So here's the problem: for BaSnO3 (cubic perovskite), what strain along [111] under uniaxial stress gives a transverse strain of -0.231 %, to within 0.020 %? We'll work it out with PBEsol calculations in VASP 6.6.1. The set of possible runs is limited to -1, -0.5, +0.5 and +1 %.

We start at -0.5 % and get 0.119 %. The current value is too high. It is known that a crystal that is stretched in one direction usually shrinks across it. Following that, the next setting is +1 %, with a result of -0.232 %. This is close enough to the target of -0.231 %, and we can stop.